Target: a minimum direct gap of 6.669 eV, within 0.200 eV, among 11 crystals of space group P-3m1. Each candidate is calculated in turn using PBE0@PBE in GPAW 26.7.0. Each structure had first been relaxed with PBE. Known values of mean atomic mass for all candidates are as follows.

| candidate | mean atomic mass (u) |
|---|---|
| Rb3BrCl2 | 67.87 |
| Na3I2Br | 67.11 |
| ZrHf2O6 | 60.47 |
| CsTlI2 | 147.77 |
| Pb6SeS5 | 123.54 |
| BaCd2P2 | 84.82 |
| CsTlBr2 | 124.27 |
| K3BrCl2 | 44.68 |
| Ta2Pb4O9 | 88.98 |
| SrMg2Sb2 | 75.95 |
| Bi2O3 | 93.19 |

In crystals of space group P-3m1, as earlier results show, a smaller minimum direct gap mostly accompanies a higher mean atomic mass. The search uses this as a guide. Starting with CsTlI2, the calculated minimum direct gap is 4.501 eV. The last result is too low, so a crystal with a lower mean atomic mass comes next: Pb6SeS5, at 123.54 u. It gives 1.413 eV. Contrary to the rule of thumb, the result for Pb6SeS5 moves away from the target, so the mean atomic mass is only a rough guide. The search continues. As the value is below the target, K3BrCl2 is chosen next for its lower mean atomic mass of 44.68 u. It yields 6.651 eV. The result is close enough to the target, and the search among crystals stops here.